Finding the biaxial strain in the (0001) plane at which Y2Ni2BiSb (R3m) reaches a target density

For Y2Ni2BiSb (R3m), the biaxial strain in the (0001) plane giving a density of 8.05 g/cm³ within 0.03 g/cm³ is located with PBEsol calculations in VASP. Computations were restricted to -3, -1.5, 0, +1.5 and +3 %.

At 0 %, the first run yields 8.20 g/cm³. Because stretching a crystal usually lowers its density, a value that is too high calls for +1.5 %. This gives 8.04 g/cm³. The result matches the target of 8.05 g/cm³ within tolerance, and no further runs are needed. By interpolation, the value would be exactly 8.05 g/cm³ at about +1.41 %.